# Finding the pressure that sets the band gap of H2C3S2 (P2_1/c)

The band gap of H2C3S2 (P2_1/c) should come to 1.02 eV, give or take 0.03 eV. We vary the pressure and compute the band gap with SG4 in VASP. The relaxed structures come from r2SCAN+D3(BJ). The search is limited to 0, 1.5, 3, 4.5 and 6 GPa. Runs at other settings are not possible.

Starting at 0 GPa yields 1.22 eV. After a first run at the end of the range that came out too high, only one direction is left. 3 GPa gives 0.90 eV. A linear estimate from the last two runs points to about 1.9 GPa. We run the nearest setting, 1.5 GPa, and get 1.03 eV. This is within the tolerance, so the search ends.